This memo sets out a search among 12 crystals that contain aluminium for a formation energy of -1.318 eV/atom within 0.100 eV/atom, calculating one candidate at a time with MACE-MPA-0 in MACE 0.3.16.

For each candidate, the volume per atom from previous calculations is tabulated below.

```json
[
  {"candidate": "YAl4BN6 (P3m1)", "volume per atom (Å³)": 11.169},
  {"candidate": "Al3Ni2Cu3 (P-6m2)", "volume per atom (Å³)": 13.241},
  {"candidate": "Al3NiPtRh (Amm2)", "volume per atom (Å³)": 13.462},
  {"candidate": "ScAl3N4 (Pm-3m)", "volume per atom (Å³)": 9.451},
  {"candidate": "ThAl2C (R-3m)", "volume per atom (Å³)": 18.947},
  {"candidate": "Al2In2Sb3As (Amm2)", "volume per atom (Å³)": 31.141},
  {"candidate": "TiAlCoPt (P4mm)", "volume per atom (Å³)": 13.882},
  {"candidate": "Ti4Al7Co (Imm2)", "volume per atom (Å³)": 15.264},
  {"candidate": "La2AlGaO6 (P4/mcc)", "volume per atom (Å³)": 11.629},
  {"candidate": "AlGa4BN6 (Cm)", "volume per atom (Å³)": 10.456},
  {"candidate": "Al4NiCu (C2/m)", "volume per atom (Å³)": 13.907},
  {"candidate": "YAl3O6 (R3)", "volume per atom (Å³)": 9.894}
]
```

Earlier results for crystals that contain aluminium show that those with a larger volume per atom mostly have a higher formation energy. This guides the choice of candidates. TiAlCoPt was calculated first and gives -0.731 eV/atom. The value exceeds the target. We therefore moved to AlGa4BN6, whose volume per atom is smaller at 10.456 Å³, and obtained -0.636 eV/atom. The result for AlGa4BN6 does not follow the trend with volume per atom, so the volume per atom is clearly not all that counts. Since the value is too high, the search moves to a smaller volume per atom and takes ScAl3N4 (9.451 Å³), which yields -1.270 eV/atom. The result lies within tolerance of the target of -1.318 eV/atom, so the search closes with this crystal.